Among 13 crystals of space group Pm that contain sulfur, we look for one whose density is 9.2 g/cm³, give or take 0.2 g/cm³, using PBE+D3(BJ) in the unnamed code to calculate one candidate after another.

We already have the mean atomic mass of each crystal, as listed here.

| candidate | mean atomic mass (u) |
|---|---|
| W3MoTe4S4 | 107.2 |
| Hf2Se3S3 | 86.3 |
| NbMo3Se2S6 | 60.9 |
| Zr2TeSeS2 | 75.5 |
| WTeS | 114.5 |
| V2W2SeS7 | 64.4 |
| Ge4TeSeS6 | 57.5 |
| WMoS4 | 68.0 |
| TiPt3Se7S | 101.5 |
| Ti2W2SeS7 | 63.9 |
| Pt4Se3S5 | 98.1 |
| TaMo3Se2S6 | 68.3 |
| VMo3Se2S6 | 57.4 |

Among crystals of space group Pm that contain sulfur, a higher mean atomic mass has mostly gone with a higher density in earlier results, and the search uses this to pick candidates.

Calculated first, TiPt3Se7S yields a density of 8.3 g/cm³. The value falls short, which calls for a higher mean atomic mass. Next comes WTeS, with 114.5 u, and it yields 9.1 g/cm³. The value lies within the tolerance, which makes this crystal the answer to the search.